# Determination of the share of Ge replaced by Si at which Ge3Sn3N8 (Imm2) attains a specified effective electron mass

Calculations with r2SCAN, carried out in the unnamed plane-wave code, were used to determine the share of Ge replaced by Si at which the effective electron mass of Ge3Sn3N8 (Imm2) equals 0.146 mₑ within 0.006 mₑ. The search is restricted to the computed settings, namely 0, 33.3, 66.7 and 100 %.

At 100 %, the initial calculation yields 0.262 mₑ. A value that is too high at the outermost setting leaves only one direction open. This was the outcome of the first run, and the search continued with 33.3 %, which gave 0.170 mₑ. Moving further in the same direction, the next run is made at 0 %. It gives 0.142 mₑ. The search therefore ends, having required three runs in total. An interpolation between the runs places the exact value of 0.146 mₑ near 4.8 %.